Using VASP at the PBE level, we search for the pressure at which the lattice parameter b of ZrTiSi2 (Pmn2_1) equals 6.686 Å within 0.006 Å. The set of settings at which runs were possible comprises 0, 2.5, 5 and 7.5 GPa and no others.

The first run, at 0 GPa, gives 6.768 Å. The value obtained so far is too high. Since pressure usually shortens the lattice parameters, the next run used 5 GPa, which gave 6.683 Å. With this result inside the tolerance, the search is complete after two runs in total.